Among 10 crystals that contain titanium, which has a volume per atom of 13.808 Å³, within 0.300 Å³? To find out, we calculated the volume per atom of one candidate at a time with MS-B86bl in VASP 6.6.1. The following table gives the known mean atomic mass of each candidate.

```
candidate  structure  mean atomic mass (u)
TiO2          rutile                 26.62
TiTa          P4/nmm                114.41
Ti2IrSi2      P4/mbm                 68.82
TiN        rock salt                 30.94
TiSnO4        I4_1md                 38.43
TiTaSi2       P2_1/m                 71.25
TiAlCuRh       F-43m                 60.33
TiTa       CsCl type                114.41
TiGe            Cmcm                 60.25
TiNb           P-6m2                 70.39
```

Earlier results for crystals that contain titanium show that those with a higher mean atomic mass mostly have a larger volume per atom. We use this to guide the choice of candidates. A first calculation for TiO2 gives 10.681 Å³. This is below the target, so we turned to TiAlCuRh, whose mean atomic mass of 60.33 u is higher. Its result is 13.918 Å³. This crystal therefore meets the requirement, and no further candidates need to be calculated.